In this example we ask which of 12 crystals that contain iron has a mean nearest-neighbour distance of 2.267 Å, within 0.030 Å. The mean nearest-neighbour distance is calculated for one candidate at a time, using PBEsol in Quantum ESPRESSO. Before we begin, we collect the known values of mean atomic mass for all candidates in a table.

| candidate | structure | mean atomic mass (u) |
|---|---|---|
| FeTe | NiAs type | 91.7 |
| FePbO3 | cubic perovskite | 62.2 |
| CsLaTaFeO6 | F-43m | 60.5 |
| MnFe2Co | P3m1 | 56.4 |
| Fe2Ni9Pt | P4/mmm | 69.6 |
| VFeO3 | R3c | 31.0 |
| Ti4MnFeO8 | F-43m | 30.7 |
| FeTe | Cmcm | 91.7 |
| FeCo2Sn | Heusler | 73.1 |
| Fe3O4 | Fd-3m | 33.1 |
| MnFe2Ni6Pt3 | Pmm2 | 92.0 |
| AlFeF5 | Immm | 25.4 |

Among crystals that contain iron, a higher mean atomic mass has mostly gone together with a larger mean nearest-neighbour distance in earlier results. This helps us decide which candidate to try next.

Our starting candidate is FeTe (NiAs type), whose mean nearest-neighbour distance is found to be 2.573 Å. This is too high, so we next choose a crystal with a lower mean atomic mass: Fe2Ni9Pt, whose mean atomic mass is 69.6 u. It gives 2.455 Å. From a straight line through the last two results we estimate a mean atomic mass of about 34.4 u. The best match among the remaining crystals is Fe3O4 (33.1 u), for which we find 1.909 Å. A straight line through the last two results places the target at a mean atomic mass of about 57.0 u. Of the remaining candidates, MnFe2Co comes nearest, with 56.4 u, and it gives 2.380 Å. In summary, the search closes without a result. The results so far and the guiding rule point to a mean atomic mass between 33.1 u and 56.4 u, but no untried candidate lies in that range. Across four runs, the closest value was 2.380 Å, obtained for MnFe2Co.